The target is a phonon-limited resistivity at 300 K of 12.2 μΩ cm (within 0.1 μΩ cm) for HfC (rock salt). Calculations with r2SCAN in the unnamed plane-wave code locate the required pressure. We considered exclusively the values 0, 4, 8 and 16 GPa.

A first calculation at 0 GPa returns 13.1 μΩ cm. An initial calculation at the limit of the range gave a value above the target. Only settings in one direction are therefore left, and 4 GPa follows with 12.3 μΩ cm. Agreement with the target of 12.2 μΩ cm is within the tolerance, which concludes the search after two runs.